Question: which thickness of a film with (010) faces gives MgCd2Te2Se (Cm) an electron affinity of 3.45 eV, within 0.02 eV? It is answered by runs with PBEsol in VASP 6.6.1. Only the following settings are available: 4.5, 6.7, 9 and 11.2 Å.

Starting at 9 Å, the result is 3.88 eV. One run cannot tell which way lowers the value, so the next is at 6.7 Å. It gives 3.73 eV. Further in the same direction, at 4.5 Å, the result is 3.45 eV. Since this lies within the tolerance of the target value, no further runs are needed.